Control of the density of ZrCo2Si2 (I4/mmm) by the biaxial strain in the (110) plane

For ZrCo2Si2 (I4/mmm), we search for the biaxial strain in the (110) plane that gives a density of 6.917 g/cm³, within 0.010 g/cm³, using r2SCAN as implemented in the unnamed plane-wave code. We compute this quantity only at -3, -2, -1 and 0 %.

At 0 %, the calculation yields 6.635 g/cm³. Because stretching a crystal usually lowers its density and the present value is too low, we choose -2 % as the next setting. It gives 6.826 g/cm³. The straight line through the two most recent points crosses the target at roughly -3.0 %. Running at -3 %, as close as the settings allow, gives 6.918 g/cm³. This result lies within the tolerance, and the search ends.